The search covers 13 crystals that contain scandium. The goal is a mean nearest-neighbour distance of 2.59 Å within 0.02 Å, calculated for each candidate in turn with r2SCAN in VASP 6.6.1. The table gives the mean atomic mass, already known, for every candidate.

\begin{tabular}{lr}
\hline
candidate & mean atomic mass (u) \\
\hline
Y6ScGaN8 (P2/m) & 47.5 \\
KScNb2O6 (I-42m) & 36.6 \\
Sc6Al3Ga2InN12 (P-1) & 32.2 \\
ScAl2GaSe6 (R3) & 64.2 \\
ScIr3 (Cu3Au type) & 155.4 \\
YSc2N3 (C2/c) & 36.8 \\
ScAlIn2N4 (C2/m) & 44.7 \\
Y6ScInN8 (R-3m) & 50.3 \\
ScAlIn2N4 (R3m) & 44.7 \\
YSc4Ga2N7 (Cm) & 36.2 \\
ScTaGa2Pt2 (Pmc2\_1) & 125.9 \\
Sc3InN4 (P4/mmm) & 38.2 \\
La2Sc2N3F3 (Pm) & 46.7 \\
\hline
\end{tabular}

For crystals that contain scandium, previous calculations show that mean atomic mass and mean nearest-neighbour distance mostly rise together. A higher mean atomic mass thus points to a larger mean nearest-neighbour distance, and we choose accordingly.

First you compute KScNb2O6 and get 2.11 Å. That is too low, so the next candidate has a higher mean atomic mass: ScTaGa2Pt2, with 125.9 u. It gives 2.59 Å. The value is close enough to 2.59 Å, so this crystal is the answer.